Which of these 11 crystals that contain hafnium has an effective hole mass of 1.320 mₑ, give or take 0.100 mₑ? One candidate at a time, PBE calculations in CP2K 2026.2 answer that. Structures came from an earlier relaxation with r2SCAN.

For each candidate, the minimum direct gap is available from earlier calculations:

```
candidate              minimum direct gap (eV)
HfTiSn2O6 (Fm-3m)                          1.8
NaLaHf2O6 (Amm2)                           4.0
ZrHfGe2O6 (Amm2)                           3.1
Sc2HfGeO7 (Cm)                             4.5
ScHf2TaO8 (I-4)                            4.1
HfSiC2 (P6_3mc)                            1.2
Hf4Ti2SiGeO16 (P-4m2)                      3.8
ZrHfPb2O6 (Fm-3m)                          2.4
Sr2ZrHfO6 (Fm-3m)                          3.5
CaHf2SnO6 (Amm2)                           3.3
Zr3HfS8 (Amm2)                             0.9
```

Among crystals that contain hafnium, a larger minimum direct gap mostly goes with a larger effective hole mass, at least in earlier results. That is a useful guide here. I began with Hf4Ti2SiGeO16 and got an effective hole mass of 4.048 mₑ. Since the result is above the target, I picked HfSiC2, with a smaller minimum direct gap of 1.2 eV, and got 0.438 mₑ. A straight line through the last two results puts the target at a minimum direct gap of about 1.8 eV. Of those left, HfTiSn2O6 comes nearest (1.8 eV), and it gives 0.371 mₑ. Against expectation, HfTiSn2O6 lands further from the target, which shows that minimum direct gap isn't the only factor. Since the result is below the target, I picked ZrHfGe2O6, with a larger minimum direct gap of 3.1 eV, and got 0.820 mₑ. To bring the value up, Sr2ZrHfO6 is next, as its minimum direct gap is larger (3.5 eV). The result is 1.222 mₑ. With that, the search is over, since this crystal meets the target within tolerance.